This search looked for a crystal among 9 crystals of space group I-4m2 whose formation energy was 0.14 eV/atom to within 0.02 eV/atom. Each candidate was calculated separately with PBEsol in VASP.

For each candidate, mean nearest-neighbour distance was available from earlier calculations and is shown here.

```
candidate   mean nearest-neighbour distance (Å)
AlGa4P5                                   2.356
LiMnAgS2                                  2.498
AlGa2P3                                   2.359
AlSb2As3                                  2.604
Ga5In2N7                                  1.984
InB2P3                                    2.088
MgGaCd                                    2.817
GaIn4SbAs4                                2.616
VWC                                       2.005
```

Among crystals of space group I-4m2, a larger mean nearest-neighbour distance had mostly gone with a higher formation energy in earlier results, and the choice was guided by this.

1. The first candidate was LiMnAgS2, with a formation energy of −0.35 eV/atom.
2. To bring the value up toward the target, GaIn4SbAs4 was taken next for its larger mean nearest-neighbour distance of 2.616 Å. The result was −0.16 eV/atom.
3. A straight line through the last two results put the target at a mean nearest-neighbour distance of about 2.802 Å. Of the remaining candidates, MgGaCd came nearest, with 2.817 Å, and it gave 0.15 eV/atom.

Its result lay close enough to the target of 0.14 eV/atom, so this was the crystal that was looked for.